We searched 11 crystals that contain silicon for a band gap of 5.2 eV (tolerance 0.2 eV), calculating one candidate after another with HSEsol in VASP 6.6.1. Relaxation of the structures had been done with PBEsol ahead of these runs. The mean atomic mass is already known for each candidate:

\begin{tabular}{lrr}
\hline
candidate & structure & mean atomic mass (u) \\
\hline
SiGeO4 & Cmmm & 27 \\
Si3SnO8 & Cmmm & 28 \\
SiSn3O8 & Immm & 43 \\
Cd4SiSnO8 & I-4 & 52 \\
SiC & wurtzite & 20 \\
SiO2 & P3\_121 & 20 \\
Si5GeN8 & F-43m & 23 \\
Si5Ge3 & Amm2 & 45 \\
SiGe7 & P3m1 & 67 \\
Mg2SiO4 & spinel & 20 \\
SiGe3 & Cm & 61 \\
\hline
\end{tabular}

Earlier results for crystals that contain silicon suggest that the band gap is mostly smaller where the mean atomic mass is higher, and the search uses this as a guide.

For SiSn3O8, the first candidate, the band gap is 3.2 eV.

That is too low, so next is a crystal with a lower mean atomic mass: SiGeO4, at 27 u. It gives 5.1 eV.

That identifies the crystal sought, and no further candidates are needed.